Tuning the minimum direct gap of RbNaO (P4/nmm) through the pressure

To find the pressure at which RbNaO (P4/nmm) attains a minimum direct gap of 1.410 eV, within 0.040 eV, we performed a series of WC calculations with SIESTA. Since runs are possible only at 0, 1.5, 3 and 6 GPa, the answer is restricted to these values.

At 0 GPa, the initial run gives 0.995 eV. With the first run at the edge of the range giving too low a value, the search could continue in one direction only, and the run at 1.5 GPa then gave 1.230 eV. Drawing a straight line through the last two points suggests that the target is reached at roughly 2.6 GPa. At the nearest available setting, 3 GPa, the calculation yields 1.429 eV. The result is thus within the tolerance, and the search concluded after three runs in total.

All calculations referred to in the preceding paragraphs are gathered in the table below, listed chronologically.

```
pressure (GPa)  minimum direct gap (eV)
0                                 0.995
1.5                               1.230
3                                 1.429
```